The lattice thermal conductivity at 300 K of CuSbS2 (Pnma) should come to 2.91 W/(m K) (tolerance 0.06 W/(m K)). The biaxial strain in the (100) plane is varied, and each setting is calculated with r2SCAN in the unnamed code. Calculations are limited to -2.4, -1.2, 0, +1.2 and +2.4 %.

Beginning with 0 %, the value comes out at 3.21 W/(m K). With the value above target, the next run goes to -2.4 % to see the trend. It gives 3.83 W/(m K). Drawing a straight line through the two latest results points to roughly +1.2 %. At +1.2 %, the nearest setting, the value is 2.93 W/(m K). Target reached, and the search ends after three runs.